In this part I wanted to find out at which biaxial strain in the (001) plane the volume per atom of CdCu2SnO4 (C2/m) reaches 14.30 Å³, within 0.03 Å³. To answer this I ran calculations with PBE+D3(BJ) in CP2K. I could only run the calculations at -2, -1, 0, +1 and +2 %.

I started at 0 % and got 14.45 Å³.

Because stretching a crystal usually gives it more volume, and my value was too high, I tried -1 % next and obtained 14.31 Å³. Because this result is within the tolerance of the target, I did not need any further runs.